Task: find the strain along [010] under uniaxial stress at which the uniaxial stress of HfSi2O6 (C222) reaches 1.5 GPa, within 0.2 GPa. Each run calculates the uniaxial stress with PBE in the unnamed code. Runs are possible only at -2, -1, +1 and +2 %.

Run 1 at -2 %: -1.5 GPa. So far the value is too low. Given that more stretching needs more tensile stress, +1 % is run next and produces 0.8 GPa.

The linear estimate from the last two runs is about +1.9 %. The next run uses the nearest available setting, +2 %, and gives 1.6 GPa. The result lies within the tolerance of the target, and the search stops after three runs.